### A target defect formation energy among point defects in crystals that contain scandium

Which of 12 point defects in crystals that contain scandium has a defect formation energy of 13.23 eV, within 0.40 eV? The defect formation energy is calculated with r2SCAN in the unnamed plane-wave code, one candidate at a time.

Each candidate's outward shift of the neighbours is already known from past calculations. The table gathers them in one place.

| candidate | crystal structure | defect | mean outward shift of neighbours (Å) |
|---|---|---|---|
| Sc3AlGaN5 | Cm | Sc vacancy (site 3 of 3), cell of 29 atoms | 0.101 |
| ScRh | CsCl type | Rh vacancy, cell of 31 atoms | -0.039 |
| Ba2ScTaO6 | P4/mmm | O vacancy (next to 2 Sc), cell of 29 atoms | 0.086 |
| ScInN2 | Cm | N vacancy (site 3 of 6), cell of 35 atoms | -0.073 |
| Sc3In2N5 | Immm | In-on-Sc antisite (site 2 of 2), cell of 30 atoms | 0.054 |
| SrSc2O4 | Cmcm | Sc vacancy, cell of 41 atoms | 0.158 |
| ScGa3C3 | P6_3/mmc | Ga-on-Sc antisite, cell of 56 atoms | -0.018 |
| YSc3AlN5 | Cm | N vacancy (next to 4 Sc and 2 Y), cell of 49 atoms | 0.071 |
| Sc2O3 | Ia-3 | Sc vacancy (site 1 of 2), cell of 39 atoms | 0.161 |
| YScAlGaN4 | Pm | N vacancy (next to 2 Ga, 1 Sc and 1 Y), cell of 31 atoms | -0.006 |
| Sc2AlIn2N5 | R3m | Al-on-Sc antisite (site 2 of 2), cell of 40 atoms | -0.079 |
| YScSiO5 | C2 | O vacancy (site 9 of 10), cell of 31 atoms | -0.197 |

Past calculations on point defects in crystals that contain scandium point to a trend. A larger outward shift of the neighbours mostly comes with a higher defect formation energy. This guides the choice of candidates.

The search opens with the In-on-Sc antisite in Sc3In2N5. Its defect formation energy is 4.76 eV.

That is too low, so the next candidate should have a larger outward shift of the neighbours. The choice is the Sc vacancy in Sc2O3, whose outward shift of the neighbours is 0.161 Å. It gives 14.67 eV.

A straight line through the last two results puts the target at an outward shift of the neighbours of about 0.145 Å. Of the candidates left, the Sc vacancy in SrSc2O4 comes nearest, at 0.158 Å. It gives 13.45 eV.

This crystal is the one the search was looking for.